This search concerns YScAl2O6 (P2_1/c): which pressure gives a lattice parameter b of 5.191 Å, within 0.003 Å? Each run is a PBEsol calculation in VASP 6.6.1. The settings available for the runs are 0, 2.5, 5 and 7.5 GPa, and no others.

The search opens with a run at 2.5 GPa, which gives 5.180 Å. The current value is too low. From physics, pressure usually shortens the lattice parameters. That points us to 0 GPa, and the run gives 5.197 Å. The search stops here. The results for 0 GPa and 2.5 GPa, adjacent settings, enclose the target of 5.191 Å, but neither is close enough. We record 0 GPa, with 5.197 Å, as the closest, and estimate by linear interpolation that the target would be reached at about 0.9 GPa.